Tuning the in-plane stress of Co3Ni2Pd2 (R3m) by biaxial strain in the (0001) plane

For Co3Ni2Pd2 (R3m), the biaxial strain in the (0001) plane that gives an in-plane stress of 2.6 GPa, within 0.6 GPa, is sought with PBE calculations in the unnamed code. Runs can be made at -1.6, -0.8, +0.8 and +1.6 % and at no other settings.

Starting at −0.8 % gives −3.2 GPa. Because more stretching needs more tensile stress, a value that is too low points to +0.8 %. That setting gives 2.9 GPa. This is within tolerance of the target, 2.6 GPa, and the search ends after two runs. By interpolation, about +0.721 % would give exactly 2.6 GPa.